This workflow looks for the pressure that brings the volume per atom of Si3Ge (C2/m) to 20.004 Å³, allowing a deviation of 0.040 Å³, and answers the question with r2SCAN calculations in GPAW 26.7.0. No runs can be made between the listed settings, which are 0, 1, 2, 3 and 4 GPa.

A first calculation at 0 GPa yields 20.822 Å³. The value obtained so far is too high. Because pressure lowers the volume per atom, the search moves to 2 GPa, which gives 20.389 Å³. The linear estimate from the last two runs is about 3.8 GPa. Taking the nearest available setting, 4 GPa, the calculation gives 19.998 Å³. With this, the target of 20.004 Å³ is met within the tolerance, and no further runs are needed.